Searching among crystals that contain aluminium for a given effective hole mass

Using rSCAN in GPAW, we calculate the effective hole mass of 9 crystals that contain aluminium one at a time until one reaches 0.36 mₑ, within 0.02 mₑ.

Each candidate has already had its band gap calculated, and these earlier results are summarised below.

| candidate | structure | band gap (eV) |
|---|---|---|
| Al2AsP | R3m | 1.718 |
| Al2GaInN4 | P3m1 | 1.716 |
| Al4AsP3 | Amm2 | 1.666 |
| YAlP2 | P3m1 | 1.652 |
| AlInAsP | Pmm2 | 1.490 |
| Al2SbAs | P-4m2 | 1.067 |
| ZnAlGaSiAs4 | I-4 | 1.595 |
| ScAl2GaN4 | P3m1 | 3.423 |
| AlP | wurtzite | 2.287 |

For crystals that contain aluminium, earlier results indicate that the band gap and the effective hole mass mostly rise together, with a larger band gap going with a larger effective hole mass. We let this guide the search. Al2GaInN4 is calculated first, and its effective hole mass is 0.71 mₑ. The result is too high, so we pick AlInAsP, which has a smaller band gap of 1.490 eV. Its calculation gives 0.23 mₑ. A straight line through the last two results puts the target at a band gap of about 1.551 eV. Of the candidates left, ZnAlGaSiAs4 comes nearest with 1.595 eV, and it gives 0.22 mₑ. The result for ZnAlGaSiAs4 moved away from the target, against the rule of thumb, so the band gap is not all that counts. The search continues nonetheless. Since the result is below the target, we turn to a crystal with a larger band gap, namely Al4AsP3 (1.666 eV). It gives 0.35 mₑ. This crystal satisfies the target of 0.36 mₑ, which ends the search.